At which share of Co replaced by Cu does the lattice parameter c of In2CoAu (Cmmm) come to 9.42 Å, within 0.01 Å? This is determined here by calculations with PBE, carried out in VASP 6.6.1. Runs can be performed at 0, 33.3, 66.7 and 100 %, and at no settings in between.

The first run, at 33.3 %, gives 9.28 Å. To learn which way the value moves, a second run is made at 66.7 %, since the result so far is too low. This run gives 9.34 Å. Since the change was in the right direction but too small, the next calculation goes further, to 100 %, and gives 9.42 Å. At 100 %, the calculation gives 9.42 Å, which meets the target of 9.42 Å. In total, three runs were needed.